Screening crystals that contain copper for volume per atom

Among 9 crystals that contain copper, one with a volume per atom of 13.80 Å³ within 0.30 Å³ is sought. Candidates are calculated one after another using HSE06 in the unnamed plane-wave code. The table below lists the candidates together with their known mean atomic mass.

| candidate | mean atomic mass (u) |
|---|---|
| SrCuAuGe2 (I-4m2) | 98.68 |
| ZnCu2PbSe2S2 (Fmm2) | 77.72 |
| In2Cu2SnSb (P-4m2) | 99.53 |
| AlGaCu2SeS3 (P1) | 49.87 |
| Cu3N (ReO3 type) | 51.16 |
| CdCu2SnSe4 (I-42m) | 84.26 |
| SrCuO2 (P4/mmm) | 45.79 |
| YInCu2 (Heusler) | 82.70 |
| ZnGaCuS3 (Cm) | 49.14 |

Earlier calculations on crystals that contain copper indicate that mean atomic mass and volume per atom mostly rise together: a higher mean atomic mass usually accompanies a larger volume per atom. The candidates are chosen accordingly.

1. For the first candidate, In2Cu2SnSb, the calculation gives 22.12 Å³.
2. As the result exceeds the target, the next candidate has a lower mean atomic mass. This is Cu3N, at 51.16 u, which gives 13.90 Å³.

With its result inside the tolerance, this crystal is the one sought, and no further candidates are examined.